This entry determines, by PBEsol calculations in SIESTA, the thickness of a film with (110) faces at which AlFe (CsCl type) attains a net spin moment per atom of 0.72 μB within 0.02 μB. The structures used here had been relaxed beforehand with PBE, not with the method of the calculations themselves. Calculations can be done at 4.1, 6.1, 8.1 and 10.2 Å and at no other settings.

The run at 4.1 Å comes first and gives 1.11 μB. The first run used a setting at one end of the available range, and its result was too high. Only the settings on one side of it are left, so I run 8.1 Å next. It gives 0.73 μB. This meets the target of 0.72 μB within the tolerance, so no further run is needed.